Target: a band gap of 2.14 eV for MnTl4SnF12 (R-3m), within 0.05 eV. The pressure is varied. Runs use r2SCAN in VASP. Relaxation of the structures was done earlier, with PBEsol. Runs are available only at 0, 2, 4, 6 and 8 GPa.

The search starts at 8 GPa. The result is 1.74 eV.

The first run used the setting at the end of the range, and its value was too low. Only settings on one side remain. The next run uses 6 GPa and gives 1.91 eV.

A linear estimate from the last two runs puts the target at about 3.3 GPa. The next run is at 4 GPa, the nearest setting. Result: 2.12 eV.

The run at 4 GPa gives 2.12 eV, which meets the target. Total: three runs.